Goal: among 10 crystals that contain ruthenium, a crystal with a formation energy of -0.554 eV/atom (within 0.090 eV/atom). Each candidate was run singly with AM05 in SIESTA.

Earlier calculations had given the volume per atom for every candidate. These values are listed below.

| candidate | structure | volume per atom (Å³) |
|---|---|---|
| ZrRu2 | P6_3/mmc | 16.05 |
| TaRuSn2O6 | Pmm2 | 12.80 |
| AgRhRu2 | P3m1 | 14.20 |
| NiRu | P4/mmm | 11.86 |
| TiRuWMoO8 | Pm | 10.77 |
| Ru3Si2 | P-6m2 | 14.51 |
| AgRu | CsCl type | 14.97 |
| BaCaRu2O6 | Imm2 | 12.12 |
| AlRu | CsCl type | 13.15 |
| Ti2FeRuO6 | R3 | 10.16 |

Previous results for crystals that contain ruthenium had shown that the formation energy was mostly higher where the volume per atom was larger. This was used to pick candidates.

1. Started with AgRhRu2, which gave 0.166 eV/atom.
2. Above target, so the search went to TaRuSn2O6, whose volume per atom of 12.80 Å³ is smaller. Result: -1.612 eV/atom.
3. Fitting a straight line to the last two results pointed to a volume per atom of about 13.63 Å³. Next was AlRu, with 13.15 Å³, the nearest available. Result: -0.615 eV/atom.

Its result lay within the tolerance, so this was the crystal looked for. The search ended after three runs.